The goal is a band gap of 0.84 eV for Ga7InSe7S (P3m1), within 0.01 eV. We vary the strain along [11-20] under uniaxial stress and calculate each setting with PBE+D3(BJ) in VASP 6.6.1. Only -1, 0, +1 and +2 % are available as settings for the runs.

We start at +1 % and get 0.68 eV. This is too low, and one run does not show which way to go, so we try +2 % next. It gives 0.59 eV.

Fitting a straight line to the last two runs puts the target near −0.8 %. We take −1 %, the closest setting, which yields 0.84 eV. We reach the target with −1 %, which gives 0.84 eV.